Target: an in-plane stress of -2.5 GPa for MnNiP (P-62m), within 0.5 GPa. Parameter: biaxial strain in the (0001) plane. Method: PBE in the unnamed plane-wave code. Calculations are available only at the following settings: -1.6, -0.8, +0.8 and +1.6 %.

At -1.6 %, the calculated value is -5.2 GPa. Given that the present value is too low and that more stretching needs more tensile stress, the appropriate next setting is -0.8 %. It gives -2.5 GPa. The deviation from the target is within the tolerance, which ends the search.